What we set out to find was the biaxial strain in the (100) plane that brought the volume per atom of Zr2Ni (I4/mcm) to 18.72 Å³ within 0.01 Å³, using CHGNet 0.3.0 calculations in the chgnet package. Only the settings -1.5, 0, +1.5 and +3 % are admissible for the calculations.

Our first try was at 0 %, which came out at 18.64 Å³.

At this point the value was too low. We knew that stretching a crystal usually gives it more volume, so we moved to +1.5 %, which gave 18.72 Å³.

This was close enough to 18.72 Å³, so no further runs were needed.